Search among crystals that contain sulfur for a set density

The aim is to find, among 11 crystals that contain sulfur, one with a density of 4.012 g/cm³ to within 0.200 g/cm³. Each candidate is calculated in turn with PBEsol in GPAW. We start from the mean atomic mass of each candidate, already available and shown below.

| candidate | structure | mean atomic mass (u) |
|---|---|---|
| MgCd2SeS2 | Imm2 | 65.37 |
| ScCuS2 | R-3m | 43.16 |
| Pb2TeS | P-4m2 | 143.51 |
| Co3PtSnS2 | R-3m | 79.24 |
| MgCu2SnS4 | I-4 | 49.79 |
| Pb3Te2S | I4/mmm | 151.48 |
| Mn2SeS | P3m1 | 55.23 |
| Mg3ZnS2O2 | Cmmm | 29.30 |
| ZrTiS4 | I-4m2 | 44.56 |
| MgCuS2 | C2/m | 37.99 |
| MnHgSeS | P3m1 | 91.64 |

In earlier results for crystals that contain sulfur, the mean atomic mass and the density mostly rose together, with a higher mean atomic mass matching a higher density. This informs which candidate comes next. The calculation for Mg3ZnS2O2, the first candidate, yields a density of 3.542 g/cm³. To raise the value, the next candidate has a higher mean atomic mass. This is MgCuS2 at 37.99 u, giving 3.717 g/cm³. A linear estimate from the last two results gives a mean atomic mass of about 52.64 u. The closest remaining candidate is Mn2SeS, at 55.23 u, which yields 3.999 g/cm³. This crystal falls within the tolerance and is therefore the match. The search took three runs.